Aim of this series: pick out, from 11 crystals of space group P-6m2 that contain nitrogen, a crystal with a density of 8.318 g/cm³ within 0.300 g/cm³, calculating one candidate at a time with MACE-MPA-0 in MACE.

Before the runs, the mean atomic mass of all candidates was available, as follows.

| candidate | mean atomic mass (u) |
|---|---|
| Ta3Nb5N8 | 70.0 |
| TaMo3N4 | 65.6 |
| Nb4VN5 | 49.3 |
| Sc3InN4 | 38.2 |
| Ta3CN2 | 97.1 |
| ZrNbN2 | 53.0 |
| WMo7N8 | 60.5 |
| Sc3AlN4 | 27.2 |
| Sc3GaN4 | 32.6 |
| Nb4CrN5 | 49.4 |
| TiMo3N4 | 49.0 |

The next candidate was chosen using earlier results for crystals of space group P-6m2 that contain nitrogen, in which a higher mean atomic mass mostly came with a higher density.

A first calculation on Ta3CN2 gave a density of 14.655 g/cm³.

The last result was above the target. Next was WMo7N8, chosen for its lower mean atomic mass of 60.5 u, and it gave 10.106 g/cm³.

From a straight line through the last two points, the target lay at a mean atomic mass of about 46.1 u. TiMo3N4, at 49.0 u, was the closest match left, and it gave 8.188 g/cm³.

The value fell within the tolerance, so the search ended with this crystal.